Which share of In replaced by Al gives Y2Sc3In3N8 (Pmm2) a lattice parameter a of 3.3157 Å? A result within 0.0090 Å counts as a hit. Runs are made with PBE in VASP. Settings in between cannot be run. The allowed settings are 0, 33.3, 66.7 and 100 %.

The first run is at 100 %. It gives 3.1298 Å.
The first run used the setting at one end of the range, and its result was too low. Only settings on one side of it are left. The next run uses 33.3 %. It gives 3.2483 Å.
We moved toward the target but did not reach it. We continue to 0 %. This gives 3.3163 Å.
This value is close enough to the target. No further runs are needed.
The runs can be interpolated. Exactly 3.3157 Å then corresponds to about 0.3 %.

The table below lists all runs described above, in the order in which they were made.

| share replaced (%) | a (Å) |
|---|---|
| 100 | 3.1298 |
| 33.3 | 3.2483 |
| 0 | 3.3163 |